# Tuning the longitudinal speed of sound of BaS (rock salt) by changing the share of Ba replaced by Sr

The task: find the share of Ba replaced by Sr at which BaS (rock salt) has a longitudinal speed of sound of 4.29 km/s, give or take 0.04 km/s. Calculations with PBEsol, run in VASP 6.6.1, will answer it. Keep in mind that runs can only be done at the following settings: 0, 25, 75 and 100 %.

To begin, a run at 75 % yields 4.89 km/s.

Too high so far. One run is not enough to tell the direction, so the next calculation is at 100 %, giving 5.17 km/s.

From the last two runs, a linear estimate puts the target at roughly 21 %. We take 25 %, the nearest available setting, and obtain 4.46 km/s.

A straight line through the last two runs reaches the target at about 7 %. The nearest available setting is 0 %, which gives 4.28 km/s.

We are now within the tolerance, which ends the search after four runs.

Below, each run from the steps above appears once, in the same order as in the text.

<table>
<tr><th>share replaced (%)</th><th>longitudinal speed of sound (km/s)</th></tr>
<tr><td>75</td><td>4.89</td></tr>
<tr><td>100</td><td>5.17</td></tr>
<tr><td>25</td><td>4.46</td></tr>
<tr><td>0</td><td>4.28</td></tr>
</table>